The aim was to find which of 12 crystals that contain aluminium had a minimum direct gap of 3.61 eV, within 0.20 eV. The minimum direct gap was calculated for one candidate at a time with HSE06 in VASP. These calculations used structures relaxed previously with PBE.

The table below lists the known mean atomic mass of each candidate.

\begin{tabular}{lrr}
\hline
candidate & structure & mean atomic mass (u) \\
\hline
AlInSbAs & R3m & 84.6 \\
AlInSbAs & Pm & 84.6 \\
AlAuAsBr & R3m & 94.7 \\
LaAl2BiO6 & Imm2 & 49.8 \\
Al2GaBN4 & P3m1 & 23.8 \\
Al4As3P & Pmm2 & 45.5 \\
Al2In2SbAs2P & Pm & 73.3 \\
AlSb & zinc blende & 74.4 \\
Al5AgS8 & F-43m & 35.7 \\
GaAlN2 & P-4m2 & 31.2 \\
TiTaAlO6 & P4\_2nm & 39.1 \\
AlB2AsP2 & P3m1 & 30.9 \\
\hline
\end{tabular}

Previous results for crystals that contain aluminium indicated that the minimum direct gap mostly fell as the mean atomic mass rose, those with a higher mean atomic mass having a smaller minimum direct gap. The search followed this.

The calculation for Al2GaBN4, taken first, gave 4.64 eV. Being too high, the result pointed to a higher mean atomic mass. TiTaAlO6 (39.1 u) was calculated next and gave 3.54 eV. This was the crystal that was sought, and the search stopped after two runs.